**Searching over the biaxial strain in the (11-20) plane for a wanted strain normal to the plane of Sr3ZrTi2O9 (P-3m1)**

The strain normal to the plane of Sr3ZrTi2O9 (P-3m1) depends on the biaxial strain in the (11-20) plane. We look for the biaxial strain in the (11-20) plane that gives 0.590 %, within 0.100 %. For this we run PBEsol calculations in VASP. Settings in between cannot be run. The allowed settings are -1.5, -0.75, +0.75 and +1.5 %.

The first run is at +1.5 %. It gives -1.029 %. Our value is too low. It is known that a crystal that is stretched in a plane usually gets thinner across it. This points to -0.75 % as the next setting. With -0.75 %, the value is 0.528 %. This value is close enough to the target. No further runs are needed.